The search covers 12 crystals that contain tantalum and looks for a formation energy of -0.3046 eV/atom within 0.0400 eV/atom. Each candidate is calculated in turn with PET-MAD-S 1.6 in UPET 0.3.1.

Earlier calculations give the volume per atom of each candidate:

```
candidate   structure  volume per atom (Å³)
Ta5NbV2C8        P2/m                  10.6
Sc2TaSbN4       P-6m2                  11.8
Zr2TaNbSi4       Pmmm                  17.0
TiTaMo4          Cmmm                  16.2
Ta2Nb2PN3          C2                  12.2
Ta2W2Mo          I4mm                  16.6
Ta2S5          I4/mmm                  33.8
Zr3Ta5Si8          Pm                  15.9
TaNb             Cmmm                  18.2
TaV3C4          Pm-3m                   9.6
TaGe2          P6_222                  15.9
Ti2TaNbN4        Cmmm                  10.2
```

The choice is guided by earlier results for crystals that contain tantalum: a larger volume per atom there mostly comes with a higher formation energy.

1. Starting with Zr3Ta5Si8, the result is -0.6691 eV/atom.
2. Next, with a larger volume per atom: TaNb (18.2 Å³), giving -0.0007 eV/atom.
3. A straight line through the last two results puts the target at a volume per atom of about 17.2 Å³. Of the remaining candidates, Zr2TaNbSi4 comes nearest (17.0 Å³) and gives -0.3785 eV/atom.

After three runs, the search stops with no crystal found. The results and the guiding rule place the required volume per atom between 17.0 Å³ and 18.2 Å³. None of the remaining candidates lies there, and the nearest value obtained is -0.3785 eV/atom, for Zr2TaNbSi4.